Selecting from crystals of space group I4/mmm by volume per atom

Using VASP 6.6.1 with PBEsol, we go through 9 crystals of space group I4/mmm, one at a time, to find a volume per atom of 13.5 Å³ within 0.6 Å³. Here are the candidates together with their known mean atomic mass.

```
candidate   mean atomic mass (u)
Zr2TaC2N                      67
Al2Ru                         52
Ba2La2CuO6                    65
YCo2B2                        46
MgPb2TeSe2                   121
Al2Ni5Cu                      51
VPd3                          93
Nb2VCN2                       46
CsAuO                        115
```

Earlier results for crystals of space group I4/mmm show that those with a higher mean atomic mass mostly have a larger volume per atom. We use this to guide the choice. The first candidate is Al2Ni5Cu, with a volume per atom of 11.0 Å³. The value falls short, so we look for a higher mean atomic mass. Zr2TaC2N has 67 u and gives 11.9 Å³. Linear estimate from the last two results: a mean atomic mass of about 95 u. The nearest remaining candidate is VPd3, with 93 u, and it gives 14.0 Å³. That matches the target of 13.5 Å³, so this is the crystal we were looking for, found after three runs.